For AsS (C2/c), which pressure brings the minimum direct gap to 1.89 eV? We accept a result within 0.04 eV. Calculations are done with evGW0@r2SCAN, using VASP. The structures used here come from an earlier relaxation with rev-vdW-DF2. Only 0, 1.5, 3 and 4.5 GPa can be used as settings.

First run: 1.5 GPa. Result: 2.16 eV. The value is too high. We do not yet know the direction, so we try 0 GPa. This gives 2.58 eV. The last two runs define a straight line. It meets the target at roughly 2.5 GPa. At 3 GPa, the nearest setting, we get 1.92 eV. Close enough. The search stops after three runs.